At which strain along [0001] under uniaxial stress does TaWMo2N4 (P3m1) have a density of 12.71 g/cm³, within 0.01 g/cm³? This is determined with PBEsol calculations in Quantum ESPRESSO. Only the following settings are available for runs: -1.5, -1, -0.5 and 0 %.

Run 1 is at 0 %: 12.67 g/cm³. The value is too low. Since stretching a crystal usually lowers its density, the next run uses -0.5 %, which gives 12.70 g/cm³. The result lies within the tolerance, and no further runs are needed.